## Adjustment of biaxial strain in the (001) plane to reach the required density of GeSn (Fmmm)

Objective: find the biaxial strain in the (001) plane at which the density of GeSn (Fmmm) reaches 6.58 g/cm³, within 0.01 g/cm³. Method: MACE-MPA-0 calculations in MACE 0.3.16. The set of permitted settings is 0, +1.5, +3 and +4.5 %. Runs outside this set are not possible.

The search starts at +4.5 %, which gives 6.53 g/cm³. The current value is too low. Since stretching a crystal usually lowers its density, the next run uses +1.5 %. It gives 6.62 g/cm³. The last two runs, joined by a straight line, give an estimate of about +2.8 %. The next run is at +3 %, the nearest setting available, and gives 6.58 g/cm³. This satisfies the tolerance, so no further runs are needed. Total: three runs.